## Progress on finding the thickness of a film with (0001) faces that gives Ti (hcp) the wanted mean nearest-neighbour distance

We have been determining, by calculation with PET-OMat-S in UPET, which thickness of a film with (0001) faces gives Ti (hcp) a mean nearest-neighbour distance of 2.6949 Å to within 0.0070 Å. Our runs are restricted to 4.6, 9.3, 13.9 and 18.6 Å, which means any answer must come from among these points.

We began at 13.9 Å and obtained 2.8152 Å.

Since the value was above the target and one run alone gave no indication of direction, we tried 4.6 Å next and obtained 2.6929 Å. The result matches the target of 2.6949 Å within the tolerance, and with two runs made the search was finished.